Using FLEUR MaX-R8.1 and WC, we search for the strain along a shortest lattice vector under uniaxial stress at which WMoS4 (single layer) reaches a band gap of 1.73 eV within 0.01 eV. Structural relaxation was not part of these runs: it had been done before with PBEsol. Calculations are available only at the following settings: -2, -1, 0, +1 and +2 %.

Starting at +1 %, the calculation yields 1.78 eV. One run cannot show whether to increase or decrease the setting, and the value is too high. At −1 % we obtain 1.84 eV. A straight line through the last two runs reaches the target at about +2.7 %. The nearest available setting is +2 %, which gives 1.73 eV. This is within the tolerance, so the search ends.